The candidates are 10 crystals of space group P-6m2 that contain sulfur, and the target is a density of states at the Fermi level of 0.231 states/eV per atom, within 0.040 states/eV per atom. Calculations with PBE+D3(BJ) in GPAW 26.7.0 treat them one at a time. Values of the mean nearest-neighbour distance, known from earlier calculations, are given for each candidate in the table below.

| candidate | mean nearest-neighbour distance (Å) |
|---|---|
| NbTeS | 2.6341 |
| MoSnSe2S2 | 2.6055 |
| TiMoS4 | 2.4097 |
| NbMoSe2S2 | 2.4980 |
| NbMoS4 | 2.4317 |
| TaTeS | 2.6391 |
| WSnSe2S2 | 2.6062 |
| PtTeS | 2.5941 |
| ReTeS | 2.5521 |
| NbWSe2S2 | 2.4990 |

Among crystals of space group P-6m2 that contain sulfur, a larger mean nearest-neighbour distance mostly goes with a higher density of states at the Fermi level, according to earlier results. The search uses this trend to pick the next candidate.

The search opens with WSnSe2S2, at 0.288 states/eV per atom. The value is too high, which points to a smaller mean nearest-neighbour distance. The next candidate, PtTeS at 2.5941 Å, gives 0.587 states/eV per atom. PtTeS does not follow the rule of thumb, since its result lies further from the target. Factors besides the mean nearest-neighbour distance play a part, and the search continues. With the result above the target, the search moves to a smaller mean nearest-neighbour distance and takes NbWSe2S2 (2.4990 Å), which gives 0.504 states/eV per atom. A value that is too high calls for a smaller mean nearest-neighbour distance, so NbMoS4, whose mean nearest-neighbour distance is 2.4317 Å, is calculated next, giving 0.430 states/eV per atom. This is too high, so a crystal with a smaller mean nearest-neighbour distance is next: TiMoS4, with 2.4097 Å. It gives 0.234 states/eV per atom. With this result the crystal sought is found, and no further candidates are examined.